Tuning the mean nearest-neighbour distance of HfVCN (P4/mmm) by adjusting the biaxial strain in the (001) plane

The aim here is to find the biaxial strain in the (001) plane at which HfVCN (P4/mmm) has a mean nearest-neighbour distance of 2.152 Å, give or take 0.001 Å, using calculations with PBE in VASP. Any answer has to come from a short list, since runs are available at -2, -1, 0, +1 and +2 % and nowhere in between.

At 0 %, the starting point, the result is 2.159 Å. The result lies above the target. To learn which way to move, we need a second point, so the next run is at +2 %. It comes out at 2.145 Å. A straight line through the last two runs reaches the target at about +1.0 %. The nearest available setting is +1 %, which gives 2.152 Å. That lies within the tolerance, and no further runs are needed.